We seek a crystal with a density of states near the Fermi level of 1.179 states/eV per atom, within 0.020 states/eV per atom, among 12 crystals that contain cobalt. Each candidate is calculated in turn with PBE, using SIESTA. All calculations start from structures that had been relaxed with PBEsol. For each candidate the mean atomic mass is known in advance, as listed below.

| candidate | structure | mean atomic mass (u) |
|---|---|---|
| FeCoPt2 | Heusler | 126 |
| Li4In2CoCu | R3m | 47 |
| Co5Ru3 | P3m1 | 75 |
| AlCo2Mo | Heusler | 60 |
| TiCo2IrSi4 | Pm | 59 |
| MnFeCo2 | Imm2 | 57 |
| TaAlCo2 | P4/mmm | 81 |
| Co2AgIr | P4/mmm | 104 |
| Fe5Co4Ni | P4/mmm | 57 |
| CoNiCu2 | P3m1 | 61 |
| Sr2CrCoO6 | P4/mmm | 38 |
| Fe3Co2Ni | P-3m1 | 57 |

Earlier results for crystals that contain cobalt show that a higher mean atomic mass mostly goes with a higher density of states near the Fermi level. This trend guides the choice of candidates.

The calculation begins with Sr2CrCoO6 and yields 0.576 states/eV per atom.

This result is too low. A crystal with a higher mean atomic mass is taken next. This is TaAlCo2, with a mean atomic mass of 81 u, and it gives 0.709 states/eV per atom.

Too low a value calls for a higher mean atomic mass. The candidate FeCoPt2, with 126 u, is calculated next and gives 1.366 states/eV per atom.

A straight line through the last two results puts the target at a mean atomic mass of about 113 u. Of the remaining candidates, Co2AgIr comes nearest, with 104 u. It gives 1.168 states/eV per atom.

With this result the sought crystal is found. The search is complete.